The task is to find, among 12 films with (11-20) faces that contain phosphorus, one with a work function of 4.10 eV to within 0.06 eV. Candidates are calculated one by one with PBEsol in VASP 6.6.1.

The mean nearest-neighbour distance of each candidate is known from earlier calculations and is listed below.

\begin{tabular}{lrrr}
\hline
candidate & crystal structure & film & mean nearest-neighbour distance (Å) \\
\hline
LuScPCl(11-20) & R3m & 7.6 Å & 2.58 \\
CdSnP2(11-20) & R3m & 6.2 Å & 2.48 \\
Hf2P2S(11-20) & P-3m1 & 7.5 Å & 2.42 \\
ZnGeAsP(11-20) & R3m & 5.9 Å & 2.32 \\
Al2SbP(11-20) & R3m & 6.2 Å & 2.43 \\
Lu2BiP(11-20) & R-3m & 6.0 Å & 2.79 \\
TaNbP2(11-20) & P-6m2 & 8.2 Å & 2.47 \\
AlP(11-20) & NiAs type & 7.2 Å & 2.45 \\
ZnSiP2(11-20) & P3m1 & 5.6 Å & 2.23 \\
In2SbP(11-20) & R-3m & 3.9 Å & 2.61 \\
Fe2Ni2AsP(11-20) & R-3m & 3.7 Å & 2.21 \\
ZnPbPN(11-20) & P3m1 & 5.7 Å & 2.10 \\
\hline
\end{tabular}

In earlier results for films with (11-20) faces that contain phosphorus, those with a larger mean nearest-neighbour distance have mostly shown a smaller work function. The search makes use of this.

1. Al2SbP(11-20) is taken first. Its work function is 5.13 eV.
2. With the result above the target, Lu2BiP(11-20) follows, having a mean nearest-neighbour distance of 2.79 Å, which is larger. Its result is 4.07 eV.

As the value meets the target of 4.10 eV within the tolerance, the search ends with this crystal.